Calculations with PBEsol in VASP were used to find the strain along [001] under uniaxial stress at which BN (zinc blende) attains a volume per atom of 5.920 Å³, within 0.008 Å³. Runs are restricted to the settings -1, 0, +1 and +2 %.

The search was begun at 0 %, where 5.870 Å³ was obtained.
Because stretching a crystal usually gives it more volume, a value that is too low indicates on which side the next setting should lie. Accordingly, +2 % was tried, with a result of 5.945 Å³.
According to a straight line through the two latest results, the target lies at about +1.3 %. At +1 %, the nearest possible setting, 5.907 Å³ was obtained.
No setting was found to meet the target. Results for +1 % and +2 %, which are adjacent among the available settings, enclose 5.920 Å³, yet both lie outside the tolerance. Linear interpolation places the target near +1.3 %. The closest result, 5.907 Å³, was obtained for +1 %.